**Finding the strain along [0001] under uniaxial stress at which MgSiO3 (R-3) reaches a wanted mean nearest-neighbour distance**

At which strain along [0001] under uniaxial stress does the mean nearest-neighbour distance of MgSiO3 (R-3) reach 1.8255 Å, within 0.0005 Å? We answer this with PET-OMat-S calculations in UPET 0.3.1. Runs can be performed at -2, -1, 0, +1 and +2 %, but not at any intermediate setting.

The first calculation, at -1 %, yields 1.8278 Å. The result so far is too high. Since stretching a crystal usually moves its atoms apart, we move to -2 %, which gives 1.8254 Å. The target is met at -2 %, with 1.8254 Å, after two runs. To hit 1.8255 Å exactly, interpolation suggests a setting of about -1.96 %.